### Locating a wanted effective electron mass among crystals that contain zinc

One candidate at a time, PBE+D3(BJ) calculations in GPAW give the effective electron mass of 14 crystals that contain zinc, with the aim of reaching 0.282 mₑ within 0.020 mₑ.

Earlier calculations provide the minimum direct gap for every candidate, as listed in the table.

```
candidate  structure  minimum direct gap (eV)
ZnCdCl4         P2/m                     3.68
Zn2AsI           R3m                     0.37
ZnSn7O8           Cm                     0.96
ZnSnS3           R-3                     1.27
ZnCd2Cl6        C2/m                     3.77
ZnBeTeSe        P3m1                     1.45
Zn3TeSeS        P3m1                     0.44
ZnPbTe2       P6_3mc                     0.84
ZnCd2SnO4       Pmm2                     1.56
ZnO        rock salt                     2.22
Zn2PI            R3m                     0.86
ZnCl2           Ibam                     4.13
ZnHgS2          P3m1                     0.50
ZnBeS2          P3m1                     3.23
```

Among crystals that contain zinc, a larger minimum direct gap has mostly gone with a larger effective electron mass in earlier results, and the search uses this as a guide.

The first result is that of ZnBeS2: 0.645 mₑ. With the value too high, a candidate with a smaller minimum direct gap follows. ZnPbTe2, whose minimum direct gap is 0.84 eV, gives 0.274 mₑ. This matches the target of 0.282 mₑ, so the search stops with this crystal.